Calculations with PBE in the unnamed code are used to find which of 11 crystals that contain lanthanum has a shear modulus of 29.3 GPa. Candidates are taken one by one, and a deviation of up to 2.0 GPa is accepted.

Known values of the volume per atom, from earlier calculations, are listed for each candidate below.

| candidate | structure | volume per atom (Å³) |
|---|---|---|
| Ba2LaSbO6 | C2/m | 16.51 |
| LaZnSbO | P4/nmm | 21.76 |
| LaAs | P6_3/mmc | 36.19 |
| LaAl3Pd | I4mm | 20.65 |
| CaLaTa2O6 | Fm-3m | 13.26 |
| LaScAl2O6 | P-3m1 | 12.11 |
| La4InGe4Sn | P4/m | 26.71 |
| La4BiSb | I4mm | 33.72 |
| La2MgZn | P4/mmm | 28.76 |
| NaLaZrTiO6 | P2/m | 12.86 |
| BaLaCu2O6 | P4/mmm | 12.12 |

Previous results for crystals that contain lanthanum suggest a link: a larger volume per atom mostly comes with a lower shear modulus. The choice of candidates follows this. The search starts with BaLaCu2O6, which gives 73.2 GPa. Since the value is too high, La4InGe4Sn is chosen next for its larger volume per atom, 26.71 Å³. It gives 28.8 GPa. This crystal meets the target, which ends the search after two runs.